The task is to find the biaxial strain in the (001) plane that brings the minimum direct gap of ZrBrN (Pmmn) to 1.789 eV, within 0.020 eV. Each run is a calculation with LDA in CP2K. Before these calculations, all structures were relaxed with r2SCAN+D3(BJ). Only the settings -1.6, -0.8, 0, +0.8 and +1.6 % can be computed. Values between them are not available.

The first run, at 0 %, gives 1.710 eV.

This is too low. One run does not show which way to go. A second run is therefore made at −0.8 %. It gives 1.786 eV. The result is close enough to 1.789 eV. The search is complete after two runs.